### How the share of Se replaced by S must be set to reach the wanted mean nearest-neighbour distance in VCu3Se4 (P-43m)

Task: determine the share of Se replaced by S for which the mean nearest-neighbour distance of VCu3Se4 (P-43m) equals 2.2550 Å to within 0.0060 Å, using LDA calculations in GPAW. The runs are restricted to 0, 25, 50, 75 and 100 %, and no other settings are available.

We start at 100 % and obtain 2.2121 Å. Since the first run was already at an end of the range and came out too low, all remaining settings lie on one side. 50 % is next and gives 2.2421 Å. A linear estimate from the last two runs puts the target near 29 %. We take the closest setting, 25 %, and obtain 2.2572 Å. This falls within the tolerance, which ends the search.